### Matching a target maximum zone-centre phonon frequency without LO shift within a set of crystals that contain oxygen

The task is to pick, from 9 crystals that contain oxygen, a crystal whose maximum zone-centre phonon frequency without LO shift is 1270 cm⁻¹, within 20 cm⁻¹. The maximum zone-centre phonon frequency without LO shift is computed with PBE in Quantum ESPRESSO, one candidate after another. For each candidate we already have the mean nearest-neighbour distance from earlier calculations:

<table>
<tr><th>candidate</th><th>structure</th><th>mean nearest-neighbour distance (Å)</th></tr>
<tr><td>BaO</td><td>NiAs type</td><td>2.77</td></tr>
<tr><td>TiSiO4</td><td>F-43m</td><td>1.66</td></tr>
<tr><td>KIO3</td><td>R3m</td><td>2.06</td></tr>
<tr><td>Hf2GeO6</td><td>C222</td><td>1.84</td></tr>
<tr><td>AgNO3</td><td>R-3c</td><td>1.52</td></tr>
<tr><td>LiNbO3</td><td>R3m</td><td>1.90</td></tr>
<tr><td>ZnO</td><td>P4_2/mnm</td><td>1.97</td></tr>
<tr><td>NaIO4</td><td>I4_1/a</td><td>1.94</td></tr>
<tr><td>BaSnO3</td><td>cubic perovskite</td><td>2.26</td></tr>
</table>

Earlier results show that, for crystals that contain oxygen, those with a larger mean nearest-neighbour distance mostly have a lower maximum zone-centre phonon frequency without LO shift. The choice of candidates follows this. I started with ZnO, whose maximum zone-centre phonon frequency without LO shift comes out as 550 cm⁻¹. The value is below the target. A crystal with a smaller mean nearest-neighbour distance is needed, so I took TiSiO4 (mean nearest-neighbour distance of 1.66 Å), and it gives 1055 cm⁻¹. A linear estimate based on the last two results points to a mean nearest-neighbour distance of around 1.53 Å. I took AgNO3, whose mean nearest-neighbour distance of 1.52 Å is closest, and got 1266 cm⁻¹. With this result the crystal counts as a match for 1270 cm⁻¹, and no further candidates need to be checked.